Among 14 crystals of three elements, one with a mean nearest-neighbour distance of 2.03 Å ± 0.04 Å is sought. Each candidate is calculated in turn, using PBEsol in VASP.

Known mean atomic mass for all candidates:

| candidate | mean atomic mass (u) |
|---|---|
| Ge3Sn3P8 (P-6) | 59 |
| Nb2Co3Ir3 (P-4m2) | 117 |
| Co2Ni5Pt (Cmmm) | 76 |
| ZrTa2Au (Ama2) | 163 |
| Ni3AgC (Pm-3m) | 59 |
| CoAsO3 (P4mm) | 36 |
| LiMgF3 (Cmcm) | 18 |
| Ti3GeO8 (P2) | 29 |
| AlGa2P3 (Cmc2_1) | 43 |
| Cs3RbSe6 (Cm) | 96 |
| YNbO4 (Cmmm) | 41 |
| ZrVCl6 (Fm-3m) | 44 |
| TiNbAl2 (Pmmm) | 49 |
| Si2PbN4 (P2_1/m) | 46 |

Among crystals of three elements, a higher mean atomic mass mostly goes with a larger mean nearest-neighbour distance, according to earlier results. The search uses this.

1. Candidate 1, ZrVCl6: mean nearest-neighbour distance 2.41 Å.
2. Too high. Next is LiMgF3, with the lower mean atomic mass of 18 u, giving 1.97 Å.
3. By a linear estimate from the last two results, the target lies at about 22 u in mean atomic mass. Next is Ti3GeO8 (29 u): 1.88 Å.
4. Against the rule of thumb, Ti3GeO8 lies further from the target. So mean atomic mass does not decide alone. The search goes on. Since the result lies below the target, the next candidate should have a higher mean atomic mass. The crystal YNbO4, with 41 u, gives 2.02 Å.

This crystal is the one sought. Search complete.